Screening of crystals that contain selenium for a set density

Which of 10 crystals that contain selenium has a density of 4.1 g/cm³, within 0.1 g/cm³? The density is calculated with PET-OMAD-S+D3(BJ) in UPET, one candidate at a time.

Known values of mean atomic mass for all candidates are as follows.

| candidate | structure | mean atomic mass (u) |
|---|---|---|
| InCd2AgSe4 | I-42m | 95.4 |
| Sb2TeSeS | R3m | 96.4 |
| Zn4SeS3 | P3m1 | 54.6 |
| W2SeS3 | Cm | 90.5 |
| Zn3SeS2 | Imm2 | 56.5 |
| Mg4Se3S | Pm-3m | 45.8 |
| Cu2ZnSnSe4 | I-4 | 78.4 |
| Cd3Te2Se | P6_3mc | 111.9 |
| Al4Te2SeS | Cm | 59.3 |
| Bi4Sb4Te6Se3S3 | Pm | 121.1 |

Among crystals that contain selenium, a higher mean atomic mass has mostly gone with a higher density in earlier results. The search uses this as a guide. The first candidate is Sb2TeSeS, with a density of 6.3 g/cm³. Zn3SeS2 follows, as its mean atomic mass of 56.5 u is lower and the last result was too high. The result is 4.8 g/cm³. Too high. Next comes Mg4Se3S, whose mean atomic mass is lower at 45.8 u, and it gives 4.1 g/cm³. Here the result falls within the tolerance, identifying this crystal as the one looked for.